The task is to determine at which pressure the lattice parameter b of CsPbI2Cl (Pmmm) comes to 5.5887 Å within 0.0100 Å. Each run is a PBE calculation in Quantum ESPRESSO. We are restricted to the settings 0, 1, 2, 3 and 4 GPa, and no other runs can be performed.

Our first run is made at 2 GPa, and it gives 5.5337 Å. At this stage the value is too low. It is known that pressure usually shortens the lattice parameters, and so the setting 0 GPa should bring the value closer to the target. The run gives 5.6591 Å. From a linear estimate through the last two runs, the target should lie near 1.1 GPa. The closest setting on offer is 1 GPa, which gives 5.5901 Å. This falls within the tolerance, and with it the search ends after three runs in all.